## Candidates with a given degree of spin polarisation near the Fermi level from crystals that contain vanadium

For 12 crystals that contain vanadium, the question is which one has a degree of spin polarisation near the Fermi level of 85.2 %, give or take 2.0 %. The degree of spin polarisation near the Fermi level of each candidate is calculated in turn with SCAN in VASP. All structures were first relaxed with PBEsol, and these relaxed structures were used here.

For each candidate, the table gives the mean atomic mass, which is known beforehand.

```
candidate	mean atomic mass (u)
VCo2Pt2Ge (P-6m2)	105.3
VPb2SbO6 (Pmm2)	68.3
NdV2PbO5 (P4/mmm)	59.3
VCrBi2 (P-3m1)	130.2
VPb2SbO6 (Amm2)	68.3
TaVSe5 (I4mm)	89.5
GdV2PbO5 (P4/mmm)	60.7
CaVO3 (cubic perovskite)	27.8
KVO2 (P4/mmm)	30.5
VAgTe2 (R-3m)	103.5
VAlO3 (R32)	25.2
BaVO3 (cubic perovskite)	47.3
```

Among crystals that contain vanadium, a higher mean atomic mass has mostly gone with a lower degree of spin polarisation near the Fermi level in earlier results, and the search uses this as a guide.

A first calculation for BaVO3 yields a degree of spin polarisation near the Fermi level of 98.7 %. That is too high, so a crystal with a higher mean atomic mass comes next: VPb2SbO6 (Pmm2), with 68.3 u. It gives 68.7 %. Drawing a straight line through the last two points, the target lies near a mean atomic mass of 56.8 u. The closest candidate left is NdV2PbO5, at 59.3 u, with a result of 86.8 %. This crystal is the one that was looked for, found after three runs.